I look for a change in volume per atom of −0.81 %, within 0.10 %, among 12 point defects in crystals that contain sulfur. The calculations are done with PBE+D3(BJ) in GPAW, one crystal at a time. Earlier calculations give me the distance to the site's neighbours for each candidate, as follows.

| candidate | crystal structure | defect | mean distance to neighbours (Å) |
|---|---|---|---|
| Pt2Te2SeS | P3m1 | P-doped, cell of 24 atoms | 2.479 |
| Ga4Te2SeS | P3m1 | Si-doped, cell of 32 atoms | 2.544 |
| WMoTeS3 | P3m1 | Ga-doped, cell of 36 atoms | 2.715 |
| NbWSeS3 | P3m1 | 16.7% As | 2.582 |
| W4SeS7 | Cm | P-doped, cell of 24 atoms | 2.422 |
| ZrHf2SnS8 | P2/m | Bi-doped, cell of 24 atoms | 2.692 |
| Pt4TeSe5S2 | Cm | 25% As | 2.540 |
| ReMoSn2S8 | Pmm2 | Bi-doped, cell of 24 atoms | 2.734 |
| ZrSeS | P3m1 | Bi-doped, cell of 27 atoms | 3.069 |
| Hf2TeSeS2 | Pm | Nb-doped, cell of 24 atoms | 2.526 |
| GeSeS | P3m1 | As-doped, cell of 27 atoms | 2.585 |
| Sn3Se4S2 | P3m1 | 25% Bi | 3.034 |

Earlier results tell me that, for point defects in crystals that contain sulfur, the change in volume per atom mostly follows the distance to the site's neighbours. This guides which candidate I try next.

1. For Bi-doped ZrHf2SnS8, the first candidate, I find 2.14 %.
2. Too high, then. I move to P-doped W4SeS7, whose distance to the site's neighbours is smaller at 2.422 Å, and get −0.83 %.

The result lies within the tolerance of the target, which makes this the crystal I wanted.